### Search over pressure for a set volume per atom of SiO2 (P4_32_12)

Question: at which pressure does the volume per atom of SiO2 (P4_32_12) reach 11.641 Å³, within 0.200 Å³? Calculations with PET-MAD-S 1.6 in UPET 0.3.1 are used to find out. We can set up runs at 0, 2.5, 5, 7.5 and 10 GPa and at no other setting.

First run at 7.5 GPa: 11.095 Å³.

Pressure lowers the volume per atom. With the value too low, that points to 5 GPa as the next setting. Result: 11.668 Å³. This meets the target of 11.641 Å³. Search ends.